Finding the strain along a shortest lattice vector under uniaxial stress that gives GaSe (single layer) a set electron affinity

At which strain along a shortest lattice vector under uniaxial stress would the electron affinity of GaSe (single layer) come to 4.04 eV, within 0.01 eV? We answered this with PW91 runs in GPAW. Runs were possible only at -1, -0.5, 0, +0.5 and +1 %.

We started at 0 %, which gave 4.07 eV.

The value was above the target, and the direction was not yet known, so we tried -1 % next. This gave 4.01 eV.

A straight line through the last two runs reached the target at about -0.50 %. The nearest available setting was -0.5 %, which gave 4.04 eV.

That result lay close enough to the target of 4.04 eV, so no further runs were made.